We now seek, among 12 crystals that contain nitrogen, a crystal with a band gap of 1.41 eV, allowing 0.20 eV. The band gap is obtained with PBEsol+D3(BJ) in Quantum ESPRESSO 7.5 for one candidate after another. A word on the structures: they were relaxed with r2SCAN before the calculations reported here. The table below gives the mean atomic mass of each candidate, which is known beforehand.

```json
[
  {"candidate": "CdGeN2 (I-42d)", "mean atomic mass (u)": 53.26},
  {"candidate": "AlN (rock salt)", "mean atomic mass (u)": 20.49},
  {"candidate": "Ga3InN4 (P3m1)", "mean atomic mass (u)": 47.50},
  {"candidate": "Ga2AsN (Pmn2_1)", "mean atomic mass (u)": 57.09},
  {"candidate": "GaN (zinc blende)", "mean atomic mass (u)": 41.87},
  {"candidate": "Al2GaInN4 (Pm)", "mean atomic mass (u)": 36.82},
  {"candidate": "Ga2AsN (R3m)", "mean atomic mass (u)": 57.09},
  {"candidate": "NaAuC2N2 (R-3)", "mean atomic mass (u)": 45.33},
  {"candidate": "Sr2N (R-3m)", "mean atomic mass (u)": 63.08},
  {"candidate": "AlN (wurtzite)", "mean atomic mass (u)": 20.49},
  {"candidate": "InN (wurtzite)", "mean atomic mass (u)": 64.41},
  {"candidate": "Ga2AsN (P-4m2)", "mean atomic mass (u)": 57.09}
]
```

The choice is guided by what earlier results show for crystals that contain nitrogen: a higher mean atomic mass usually comes with a smaller band gap.

1. Starting with Ga2AsN (P-4m2), we find a band gap of 0.00 eV.
2. Too low. Following the rule of thumb, we choose NaAuC2N2, whose mean atomic mass of 45.33 u is lower, and find 1.32 eV.

Since the result is within the tolerance, the search has found its crystal.